We screen 8 crystals of four elements for a transverse speed of sound of 4.0 km/s, with a tolerance of 0.1 km/s. Each calculation uses MACE-MPA-0 in MACE and treats a single candidate.

The following table lists the volume per atom of every candidate from earlier calculations.

```
candidate   structure  volume per atom (Å³)
TiMn2SnO6          R3                11.908
CoNiRuSi6        Imm2                13.871
TiTaWC3          Imm2                10.563
YSc8InN10         P-1                11.952
Cd2Hg2TeS3       P3m1                29.251
Mn2NiSnO6          R3                11.062
TaNbAg2O6        P4/m                12.680
GaIn3As2N2       P3m1                20.808
```

Among crystals of four elements, those with a larger volume per atom mostly have a lower transverse speed of sound, according to earlier results. The search uses this trend. We start with CoNiRuSi6, which gives 2.5 km/s. Since the value is below the target, we try Mn2NiSnO6, with a smaller volume per atom of 11.062 Å³. This gives 3.5 km/s. The value lies below the target, so we move to a smaller volume per atom. TiTaWC3 has 10.563 Å³ and gives 4.1 km/s. With this result inside the tolerance, the search identifies this crystal and stops.